Adjusting pressure to set the lattice parameter c of ScB2 (P6/mmm)

The aim is to find the pressure at which the lattice parameter c of ScB2 (P6/mmm) equals 3.444 Å to within 0.002 Å. Calculations were performed with PBEsol in CP2K. Calculations are available only at 0, 1.5, 3 and 6 GPa.

At 0 GPa, the first calculation yields 3.484 Å. Because pressure usually shortens the lattice parameters and the present value is too high, setting 3 GPa was taken next. It gave 3.464 Å. From a straight line through the previous two runs, the target is expected at about 6.0 GPa. The next run was therefore made at 6 GPa and gives 3.444 Å. The result agrees with the target of 3.444 Å within the tolerance, so no further runs were made.